At which share of Zr replaced by Hf does BaZr2SnO6 (Pmm2) attain a volume per atom of 14.99 Å³, within 0.02 Å³? The question was addressed by a series of PBE calculations in SIESTA 5.4.2. Calculations are available only at 0, 25, 50, 75 and 100 %.

Starting at 100 % gave 14.75 Å³. The first run was made at the extreme end of the available settings, and its result was too low. Only settings on one side therefore remain, and 50 % was taken next. It gave 14.91 Å³. A straight line through the last two runs reaches the target at about 25 %. The nearest available setting, 25 %, gave 14.99 Å³. The required value of 14.99 Å³ is reproduced within the tolerance. No further settings were tried.